We look for a density of 7.2 g/cm³, to within 0.2 g/cm³, among 12 crystals that contain antimony, calculating the candidates one by one with PBEsol in VASP.

The mean atomic mass of each candidate is already known and is listed below.

```
candidate,structure,mean atomic mass (u)
SbAs,R3m,98.3
PbSb,rock salt,164.5
Ga2SbN,P3m1,68.8
Mn3Sb,Cu3Au type,71.6
SbAsH6,R-3m,25.3
Tl2SbP3,P-4m2,103.9
In8SbAs7,F-43m,97.8
Cs3SbF6,I4mm,63.4
InSb,rock salt,118.3
SbP,zinc blende,76.4
Ga4SbAs3,P-43m,78.2
Be2BiSb2,Immm,94.1
```

Earlier results for crystals that contain antimony show that those with a higher mean atomic mass mostly have a higher density, and we use this to guide the choice.

Our first choice is SbAsH6. Its density is 3.2 g/cm³. Too low, so we move to a higher mean atomic mass and try SbAs (98.3 u). Its result is 6.5 g/cm³. A linear estimate from the last two results places the target near a mean atomic mass of 113.8 u. The closest remaining candidate is InSb, at 118.3 u, which gives 7.1 g/cm³. The value agrees with the target within the tolerance, and the search is complete after three runs.